### Finding the biaxial strain in the (110) plane that gives Ca6SbAsN2 (Fm-3m) the wanted in-plane stress

Here we search for the biaxial strain in the (110) plane that gives Ca6SbAsN2 (Fm-3m) an in-plane stress of 2.6 GPa, within 0.3 GPa. Each run is a calculation with PET-OMat-S in UPET 0.3.1. The available settings are -2.4, -1.2, +1.2 and +2.4 %, and runs can only be done at these values.

We start at −2.4 % and get −3.7 GPa. So far the value is too low. Here some physics helps: more stretching needs more tensile stress. Following that, we try −1.2 % and get −1.8 GPa. If we draw a straight line through the last two results, it hits the target at about +1.6 %. We run the nearest available setting, +1.2 %, and get 1.6 GPa. With a straight line through the two latest results, we expect the target near +1.9 %. The nearest setting we have is +2.4 %, and there we get 3.1 GPa. So the search ends without a match. The target, 2.6 GPa, lies between the results of the neighbouring settings +1.2 % and +2.4 %, and neither is close enough. Of the two, +2.4 % comes closest with 3.1 GPa. If we join the two results with a straight line, it crosses the target at about +2.0 %.